We used SevenNet with SevenNet-0 to work out which pressure gave Co4Si3Ge (P2_1) a change in volume per atom of −1.10 %, allowing 0.20 % either way. Only the settings 2.5, 5, 7.5 and 10 GPa are admissible for the calculations.

To begin with we ran at 7.5 GPa, and the result was −3.41 %. That was too low, and from one run we could not tell which way to move, so we ran a second one at 10 GPa. It gave −4.38 %.

From the last two runs, a linear estimate gave about 1.5 GPa. We could not run exactly there, so we took 2.5 GPa and got −1.24 %. This was close enough to −1.10 %, so no further runs were needed.